This page records a search among 9 crystals of four elements for a mean nearest-neighbour distance of 3.1517 Å, within 0.0500 Å. Each candidate is calculated in turn with r2SCAN in VASP.

Already available for all candidates is the mean atomic mass, as listed below.

```
candidate            mean atomic mass (u)
Rb2GePbO4 (C2)                      64.35
BaHfSb2O8 (P-3m1)                   57.28
CuRuWMo (Pmm2)                     111.10
ScAl2B5As8 (Cm)                     47.02
Ge2SnS5O (P1)                       48.92
Cs2SnPCl (P-6m2)                    90.19
Mg2PbS3O12 (P6_3/m)                 30.22
Cs2PbPBr (Cmmm)                    116.78
KIn2AsC (P4mm)                      71.13
```

For crystals of four elements, earlier results indicate that the mean nearest-neighbour distance is mostly larger when the mean atomic mass is higher. This trend was applied when selecting candidates.

First, CuRuWMo is tried, giving 2.6742 Å. Since the value is too low, a higher mean atomic mass is looked for. Cs2PbPBr (116.78 u) is chosen and gives 3.1170 Å. This crystal is therefore the one that was sought, and the search ends after two runs.